Using TASK in VASP 6.6.1, we calculate the effective electron mass of 8 crystals of space group R3m that contain sulfur one at a time until one comes to 0.13 mₑ, within 0.01 mₑ. Before these calculations, the structures were relaxed with a different method, r2SCAN. From earlier calculations, the minimum direct gap of each candidate is already known, and the table below lists these values.

```
candidate   minimum direct gap (eV)
CaAlSbS                        2.92
IrHS2                          2.18
AlCdSbS                        1.42
AlHgSbS                        0.49
CuSiBiS                        1.16
CuSiAsS                        1.15
ZnAlSbS                        0.99
Mg2Zn3TeS4                     1.66
```

Earlier results for crystals of space group R3m that contain sulfur show that those with a larger minimum direct gap mostly have a larger effective electron mass, and we use this to guide the choice.

Our first choice is IrHS2. Its effective electron mass is 0.60 mₑ.

Too high, so we move to a smaller minimum direct gap and try AlHgSbS (0.49 eV). Its result is 0.13 mₑ.

Its value matches the target of 0.13 mₑ within the tolerance, so this is the crystal the search was meant to find.